Which of 8 crystals of space group P-62m that contain silicon has a volume per atom of 14.42 Å³, within 0.05 Å³? To answer this, the volume per atom is calculated with PBE in CP2K for one candidate after another. The table below lists the mean atomic mass of each candidate, which is already known.

| candidate | mean atomic mass (u) |
|---|---|
| Ni6Si2Ge | 53.44 |
| ZrHfW2Si2 | 115.59 |
| RuWSi | 104.33 |
| Pt6SiGe2 | 149.31 |
| Pt2Si | 139.41 |
| Pd2Si | 80.31 |
| PdRuSi | 78.52 |
| Pd6Si2Ge | 85.26 |

The selection is guided by a trend seen in earlier results for crystals of space group P-62m that contain silicon: a higher mean atomic mass mostly comes with a larger volume per atom. Starting with Pd6Si2Ge, the calculated volume per atom is 14.93 Å³. Since the value is too high, the next choice is PdRuSi, with a lower mean atomic mass of 78.52 u. The result is 14.26 Å³. A linear estimate puts the target at a mean atomic mass of about 80.13 u. Of the remaining crystals, Pd2Si comes closest with 80.31 u, and its calculation gives 14.52 Å³. Summary of the search: no match was found. The mean atomic mass of the wanted crystal is expected to lie between 78.52 u and 80.31 u, based on the values obtained so far and the selection rule. The untried candidates all fall outside this range. The closest computed value is 14.52 Å³, for Pd2Si.